We seek a crystal among 12 crystals that contain germanium with a maximum zone-centre phonon frequency without LO shift of 426.37 cm⁻¹, within 10.00 cm⁻¹. The maximum zone-centre phonon frequency without LO shift is computed for one candidate at a time. The calculations use PET-OMat-S in UPET. The mean nearest-neighbour distance of every candidate is known from earlier calculations. It is shown below.

<table>
<tr><th>candidate</th><th>structure</th><th>mean nearest-neighbour distance (Å)</th></tr>
<tr><td>Ge2SnTe2Se</td><td>Cm</td><td>2.8030</td></tr>
<tr><td>Ta5Nb5Ge6</td><td>Cm</td><td>2.6410</td></tr>
<tr><td>Fe3GeC2</td><td>P6_3/mmc</td><td>2.0256</td></tr>
<tr><td>W3MoSi6Ge2</td><td>C2/m</td><td>2.6255</td></tr>
<tr><td>Mo3Si4Ge2</td><td>C2/m</td><td>2.6101</td></tr>
<tr><td>NiPd2PtGe4</td><td>Pm</td><td>2.4718</td></tr>
<tr><td>Li2MgGe2Pb</td><td>R3m</td><td>2.7148</td></tr>
<tr><td>CdRe6GeC2</td><td>P4/mmm</td><td>2.2210</td></tr>
<tr><td>NbCo6Si2Ge4</td><td>P-6m2</td><td>2.4115</td></tr>
<tr><td>Cs2GePbCl6</td><td>P4/mmm</td><td>2.9405</td></tr>
<tr><td>NiRu3Si3Ge</td><td>Pm</td><td>2.4078</td></tr>
<tr><td>VWGe4</td><td>Pmc2_1</td><td>2.5932</td></tr>
</table>

Earlier results for crystals that contain germanium show a pattern. Those with a larger mean nearest-neighbour distance mostly have a lower maximum zone-centre phonon frequency without LO shift. This guides the choice.

The search begins with CdRe6GeC2. It gives 814.77 cm⁻¹.

Too high. The next candidate needs a larger mean nearest-neighbour distance. We take Ge2SnTe2Se, at 2.8030 Å. The result is 156.16 cm⁻¹.

The linear estimate from the last two results is a mean nearest-neighbour distance of about 2.5642 Å. The closest remaining candidate is VWGe4, with 2.5932 Å. Its result is 322.65 cm⁻¹.

The last two results define a straight line. It reaches the target at a mean nearest-neighbour distance of roughly 2.4625 Å. The nearest candidate left is NiPd2PtGe4, at 2.4718 Å, which gives 243.60 cm⁻¹.

NiPd2PtGe4 breaks the rule of thumb. Its result moved away from the target. The mean nearest-neighbour distance does not settle the matter alone. We keep searching. Since the result is below the target, we turn to a crystal with a smaller mean nearest-neighbour distance, namely NiRu3Si3Ge (2.4078 Å). It gives 428.11 cm⁻¹.

This matches the target of 426.37 cm⁻¹. The crystal sought is found after five runs.